From a set of 10 point defects in crystals that contain carbon, a crystal with a change in volume per atom of 11.009 %, allowing a deviation of 0.200 %, is to be found. Each candidate is calculated individually in SevenNet at the SevenNet-l3i5 level.

Values of distance to the site's neighbours from earlier calculations are given for each candidate in the following table.

| candidate | crystal structure | defect | mean distance to neighbours (Å) |
|---|---|---|---|
| Ta2Nb2CN3 | P3m1 | 25% Bi | 3.053 |
| Al2Fe6C | P4/mmm | Mn-doped, cell of 36 atoms | 1.910 |
| NaC | I4_1/acd | 6.25% Sr | 2.752 |
| ZrTaC2 | P4/mmm | Mn-doped, cell of 32 atoms | 2.257 |
| Al2CS | R3m | Cl-doped, cell of 28 atoms | 2.549 |
| Hf5Al2C3 | R-3m | 16.7% B | 2.355 |
| Si6Ge3Sn2C | P1 | Sb-doped, cell of 48 atoms | 2.711 |
| Ti3CN2 | P-3m1 | S-doped, cell of 24 atoms | 2.300 |
| TiC | rock salt | Si-doped, cell of 54 atoms | 2.384 |
| Zr3CN2 | P-3m1 | 16.7% Ta | 2.199 |

Among point defects in crystals that contain carbon, earlier results show that the change in volume per atom is mostly larger where the distance to the site's neighbours is larger. The candidates are chosen with this in mind.

The calculation of S-doped Ti3CN2 is carried out first and gives 3.508 %.

A larger distance to the site's neighbours is sought in the next candidate because the last result lies below the target. This leads to Ta2Nb2CN3 with 25% Bi, with 3.053 Å, which gives 10.926 %.

The target is met by Ta2Nb2CN3 with 25% Bi, with a value of 10.926 %. The search required two runs.